## Matching a wanted maximum zone-centre phonon frequency without LO shift within crystals of space group Pmmm

Which of 16 crystals of space group Pmmm has a maximum zone-centre phonon frequency without LO shift of 265.2 cm⁻¹, within 10.0 cm⁻¹? The maximum zone-centre phonon frequency without LO shift is calculated with PET-OMat-S in UPET, one candidate at a time.

The table gives the mean atomic mass, already known, for every candidate.

| candidate | mean atomic mass (u) |
|---|---|
| NiS3 | 38.72 |
| TaV3O8 | 38.48 |
| Mn2FeNi5 | 57.40 |
| FePd3 | 93.78 |
| Fe2Co3Au3 | 109.92 |
| MnFeNiPt | 91.14 |
| Ta2Al3Ru3 | 93.26 |
| HfNbGa4 | 91.71 |
| TiNbAl2 | 48.68 |
| PtIrWMo | 166.77 |
| Zr5HfN6 | 59.89 |
| TiAlCoAg | 60.41 |
| Mn7Co | 55.44 |
| Co3PtSi8 | 49.71 |
| NbV2WSi8 | 50.28 |
| TiAl2W | 71.42 |

Earlier results for crystals of space group Pmmm show that a higher mean atomic mass mostly goes with a lower maximum zone-centre phonon frequency without LO shift. This guides the choice among the candidates.

For NiS3, the first candidate, the maximum zone-centre phonon frequency without LO shift is 340.2 cm⁻¹. The result is too high, so Mn2FeNi5 follows, with a higher mean atomic mass of 57.40 u. It yields 290.9 cm⁻¹. The last two results, joined by a straight line, reach the target at a mean atomic mass of about 67.14 u. Of the remaining crystals, TiAl2W with 71.42 u is closest. It gives 352.2 cm⁻¹. The result for TiAl2W goes the wrong way, showing that mean atomic mass is not all that counts. The search continues. To bring the value down, MnFeNiPt with a higher mean atomic mass (91.14 u) is calculated next: 262.8 cm⁻¹. With the result inside the tolerance of the target, this crystal is the one sought. The search took four runs.